**Choice of the biaxial strain in its plane for a prescribed band gap of Ge2SeS (single layer)**

We determine the biaxial strain in its plane at which the band gap of Ge2SeS (single layer) reaches 1.06 eV within 0.02 eV, using LDA calculations in VASP. Calculations are available only at the following settings: 0, +1, +2 and +4 %.

Starting at 0 %, the calculation returns 0.95 eV. With the first result, obtained at the end of the range, lying below the target, the remaining candidates all lie on one side. +2 % follows and yields 1.15 eV. From a straight line through the last two runs, the target lies at about +1.1 %. The run at +1 %, the closest available setting, gives 1.07 eV. This meets the target of 1.06 eV within tolerance, and the search stops.